## Tuning the volume per atom of MgZnSe2 (Cm) by strain along [001] under uniaxial stress

I wanted to find the strain along [001] under uniaxial stress at which MgZnSe2 (Cm) had a volume per atom of 24.32 Å³, to within 0.02 Å³, and ran PBEsol calculations in GPAW to find it. Only the settings -2.4, -1.2, 0, +1.2 and +2.4 % were available for runs, so I could not check anything in between.

My first run was at 0 %. It gave 24.21 Å³. The result so far was too low, and stretching a crystal usually gives it more volume. That pointed to +1.2 % as the next setting, which gave 24.31 Å³. The result was within the tolerance, which ended the search after two runs.